**Crystals of space group R-3m and their maximum atomic spin moments: finding the one we needed**

Here the task was to find, among 9 crystals of space group R-3m, a crystal with a maximum atomic spin moment of 2.872 μB (tolerance 0.040 μB). We worked through them one by one with AM05 calculations in VASP. All the crystal structures had been relaxed beforehand with PBE, and those were the structures the calculations used.

The table below gave the density of states near the Fermi level for every candidate, taken from earlier calculations.

| candidate | DOS within 0.2 eV of the Fermi level (states/eV per atom) |
|---|---|
| CoPd | 1.18 |
| CrMoN2 | 0.66 |
| Fe4Ni2Cu | 1.17 |
| Fe4CoNi2 | 1.24 |
| NiPd | 1.73 |
| MnFe4Ni2 | 1.56 |
| Fe4Ni2Pt | 1.19 |
| FePd | 0.94 |
| MnPd | 0.73 |

Among crystals of space group R-3m, earlier results showed a higher density of states near the Fermi level mostly going with a smaller maximum atomic spin moment, and that guided which candidate we picked.

The first candidate was Fe4Ni2Cu, and its maximum atomic spin moment came out as 2.713 μB. That was too low, so the next crystal had a lower density of states near the Fermi level. It was FePd, with 0.94 states/eV per atom, and it gave 2.897 μB. This was the crystal we wanted, so we stopped there.